There are 14 films with (100) faces to choose from, and the one wanted has a surface energy of 0.82 J/m², to within 0.04 J/m². Its surface energy is found by calculations with HSE06 in the unnamed plane-wave code, done for one candidate after another.

The table below lists the mean nearest-neighbour distance of each candidate, taken from earlier calculations.

```json
[
  {"candidate": "InAg2BS4(100)", "crystal structure": "I-4", "film": "8.3 Å", "mean nearest-neighbour distance (Å)": 2.116},
  {"candidate": "Sr2ZnCu2S2O2(100)", "crystal structure": "I4/mmm", "film": "6.0 Å", "mean nearest-neighbour distance (Å)": 2.245},
  {"candidate": "Cd3Hg2SeS4(100)", "crystal structure": "I-4m2", "film": "4.2 Å", "mean nearest-neighbour distance (Å)": 2.474},
  {"candidate": "Zn2GaNO2(100)", "crystal structure": "Cmc2_1", "film": "14.4 Å", "mean nearest-neighbour distance (Å)": 1.915},
  {"candidate": "GaAg2BS4(100)", "crystal structure": "I-4", "film": "8.2 Å", "mean nearest-neighbour distance (Å)": 2.094},
  {"candidate": "MgZn2Hg2Te5(100)", "crystal structure": "I-4m2", "film": "4.5 Å", "mean nearest-neighbour distance (Å)": 2.657},
  {"candidate": "ScHfTaO6(100)", "crystal structure": "P4_2nm", "film": "7.2 Å", "mean nearest-neighbour distance (Å)": 1.949},
  {"candidate": "Ag2SiSe3(100)", "crystal structure": "Cmc2_1", "film": "12.0 Å", "mean nearest-neighbour distance (Å)": 2.374},
  {"candidate": "BaY2NiO5(100)", "crystal structure": "Immm", "film": "3.7 Å", "mean nearest-neighbour distance (Å)": 2.169},
  {"candidate": "Pb3O4(100)", "crystal structure": "Pbam", "film": "13.6 Å", "mean nearest-neighbour distance (Å)": 2.199},
  {"candidate": "Mg2InCuS4(100)", "crystal structure": "I-42m", "film": "8.4 Å", "mean nearest-neighbour distance (Å)": 2.386},
  {"candidate": "GeSn4Te5(100)", "crystal structure": "I4", "film": "4.9 Å", "mean nearest-neighbour distance (Å)": 2.819},
  {"candidate": "SrO2(100)", "crystal structure": "Cmcm", "film": "5.2 Å", "mean nearest-neighbour distance (Å)": 1.800},
  {"candidate": "SrAlGaSe4(100)", "crystal structure": "P4/nbm", "film": "11.5 Å", "mean nearest-neighbour distance (Å)": 2.518}
]
```

Earlier results for films with (100) faces show that those with a larger mean nearest-neighbour distance mostly have a lower value of the surface energy. This was used to guide the choice of candidates.

The first calculation is for GaAg2BS4(100) and gives 0.59 J/m². The result lies below the target, so Zn2GaNO2(100) is tried next, as its mean nearest-neighbour distance is smaller (1.915 Å). It gives 0.82 J/m². This result is close enough to the target of 0.82 J/m², so the search ends with this crystal after two runs.